Which of 11 crystals of three elements has a density of 4.8 g/cm³, within 0.2 g/cm³? The density is calculated with PBE+D3(BJ) in Quantum ESPRESSO 7.5, one candidate at a time.

The mean atomic mass is already known for each candidate:

```
candidate	mean atomic mass (u)
Cu2AsCl (P-6m2)	59
Sn2Se3S (P3m1)	84
AlInBi2 (P-4m2)	140
Mg6SeS5 (P3m1)	32
Bi2Te2Se (R3m)	150
BaAlGe (P-6m2)	79
In2Se2S (P3m1)	84
CdPbO2 (Pmma)	88
Zn2PBr (P3m1)	60
BiBrO (P4/nmm)	102
CuSnO2 (P4/nmm)	54
```

In earlier results for crystals of three elements, those whose mean atomic mass is higher mostly have a higher density. The selection follows this rule, restricted to crystals of three elements.

Mg6SeS5 comes first and gives 2.3 g/cm³.

The result falls short of the target. Next is Sn2Se3S, whose mean atomic mass is higher at 84 u, and it gives 5.7 g/cm³.

By linear estimate from the last two results, the target lies near a mean atomic mass of 70 u. The closest remaining candidate, BaAlGe at 79 u, gives 4.7 g/cm³.

This crystal is the one sought, and the search ends after three runs.